## Locating the thickness of a film with (11-20) faces at which CdSiN2 (R3m) attains a target minimum direct gap

For CdSiN2 (R3m), we seek the thickness of a film with (11-20) faces that yields a minimum direct gap of 0.809 eV to within 0.030 eV, by means of PBE calculations in VASP. The geometries used here were obtained from earlier relaxations with PBEsol. The search is restricted to the discrete settings 4.7, 6.3, 7.8 and 9.4 Å.

At 7.8 Å, the first run returns 0.594 eV. The value so far is below the target. To establish the direction of change, a second run is made at 4.7 Å, returning 0.948 eV.

The results at 4.7 Å and 7.8 Å bracket the target. A run at 6.3 Å, lying between the two, returns 0.804 eV. Agreement with 0.809 eV is thus achieved within the tolerance, concluding the search after three runs.